The target was a minimum direct gap of 2.5 eV, within 0.1 eV, among 12 crystals that contain germanium. Each candidate was calculated separately with r2SCAN in the unnamed code.

The following table gives the mean nearest-neighbour distance of the candidates, as found in earlier calculations.

```
candidate         mean nearest-neighbour distance (Å)
Si7GeC8 (Pm)                                   1.8872
Ge2SnN4 (R3m)                                  1.9787
GeO2 (P2_1/c)                                  1.7358
SiGe (Imm2)                                    2.3895
Sr3GeSe (P3m1)                                 3.1235
SiGe4 (R-3m)                                   2.4213
Cu2GeTeS2 (Imm2)                               2.3228
Si4GeC (P-1)                                   1.9991
Zr4GeO10 (Immm)                                2.1395
Ag2GeS3 (Cc)                                   2.3102
HfGeO4 (Pmn2_1)                                1.9364
Ti3GeO8 (Pmmm)                                 1.9271
```

The choice of candidates followed earlier results for crystals that contain germanium, in which a larger mean nearest-neighbour distance mostly came with a smaller minimum direct gap. The search started with Si4GeC, for which the result was 0.8 eV. Since the value was below the target, the search moved to a smaller mean nearest-neighbour distance with GeO2, at 1.7358 Å, which gave 3.9 eV. From the last two results, a straight line gave a mean nearest-neighbour distance of roughly 1.8547 Å for the target. Si7GeC8, with 1.8872 Å, was nearest among those left and gave 2.4 eV. This was the crystal that had been looked for, and the search ended.